The aim is a crystal with a mean nearest-neighbour distance of 2.979 Å, within 0.030 Å, chosen from 15 crystals that contain indium. Candidates are calculated one by one with PET-OMAD-S in UPET 0.3.1. What I have to start with is the mean atomic mass of each candidate, listed below.

```
candidate           mean atomic mass (u)
AlIn2SbAs2 (Cm)                     88.0
AlGa2InAs4 (P-4m2)                  72.6
Al3GaInSb5 (Cm)                     87.4
Al2In3P5 (R3m)                      55.3
AlGaIn5BP8 (Pm)                     58.1
Al3InSb2As2 (Pm)                    73.6
Ga3InP4 (Pmm2)                      56.0
ScAl2InN4 (P2/m)                    33.7
ZnAlInO4 (Imma)                     38.7
InAg3Au (R3m)                      127.1
InAg (CsCl type)                   111.3
In4P3N (Amm2)                       70.8
ScGaInN3 (P3m1)                     45.3
InAlSb2 (R3m)                       96.3
Na2InCl3 (P-3m1)                    44.5
```

For crystals that contain indium, I know from earlier results that the mean nearest-neighbour distance mostly rises with the mean atomic mass. Where I need a larger mean nearest-neighbour distance, I pick a candidate whose mean atomic mass is higher.

I start with ScAl2InN4, whose mean nearest-neighbour distance comes out at 2.107 Å.

Too low, then. I move to InAg, whose mean atomic mass is higher at 111.3 u, and get 2.966 Å.

This is near enough to 2.979 Å, and I take this crystal as the one sought.